Adjusting biaxial strain in the (0001) plane to reach a set volume per atom for MgZn (P6_3/mmc)

Question: at which biaxial strain in the (0001) plane does the volume per atom of MgZn (P6_3/mmc) reach 18.06 Å³, within 0.02 Å³? Answered by calculations with CHGNet 0.3.0 in the chgnet package. The calculations can be done at -2, -1, 0, +1 and +2 % and at no other settings.

Run 1, at +2 %, gives 18.53 Å³. The value is too high. Stretching a crystal usually gives it more volume, so the search moves to +1 %, which gives 18.38 Å³. A straight line through the last two runs reaches the target at about −1.1 %. Nearest available setting −1 %: 18.14 Å³. The last two runs, joined by a straight line, put the target near −1.7 %. At −2 %, the nearest setting, the result is 18.02 Å³. −2 % and −1 % are adjacent settings. The target 18.06 Å³ lies between their results, but neither is within tolerance. Closest: −2 %, with 18.02 Å³. Linear interpolation between the two reaches the target at about −1.7 %.